The pressure is varied until the shortest interatomic distance of MoTe2 (2H-MoS2 type), calculated with PBE+D3(BJ) in the unnamed plane-wave code, lies within 0.002 Å of 2.670 Å. Calculations are available only at -2, -1, 0, 0.3, 0.7, 0.9, 1.5, 4.5, 5, 7.5, 9, 10, 15, 22.5 and 30 GPa.

The search starts at 0.7 GPa, which gives 2.712 Å.

So far the result is too high, and pressure usually brings the atoms closer together. The search therefore continues with 10 GPa, giving 2.671 Å.

That lies close enough to the target of 2.670 Å, and the search stops here.